Worked solution: a target ionisation energy among films that contain germanium

I want to find, among 9 films that contain germanium, one with an ionisation energy of 6.07 eV within 0.10 eV. Each candidate is calculated separately with HSE06@PBE in GPAW. I took the crystal structures from earlier relaxations with PBEsol.

For each candidate I already know the band gap from earlier calculations:

```
candidate           crystal structure                               film  band gap (eV)
Ge3Sn3Te3SeS2(010)                 Cm                              6.2 Å            0.9
SiGe3(10-10)                   P6_3mc                    3.4 Å, H-capped            2.4
Si2Ge2Br(010)                       –  13 Å, H-capped, Br at the surface            0.9
GeSnO4(010)                      Cmmm                              9.8 Å            2.4
GeSe2(110)                      I-42d                              6.1 Å            2.0
HfGeTe4(110)                   Cmc2_1                             11.5 Å            1.1
SiGe(0001)                   P6_3/mmc                    6.4 Å, H-capped            2.1
Si3GeC2(100)                       C2                              5.0 Å            0.6
MgGeO3(11-20)                     R-3                              9.9 Å            4.4
```

I choose using a trend from earlier results for films that contain germanium: where the band gap is larger, the ionisation energy is mostly higher as well.

First I calculate Si2Ge2Br(010): 5.50 eV.

The result is below the target. Next I try GeSe2(110), whose band gap is larger (2.0 eV), and obtain 6.05 eV.

The result is within the tolerance, so this is the crystal I wanted.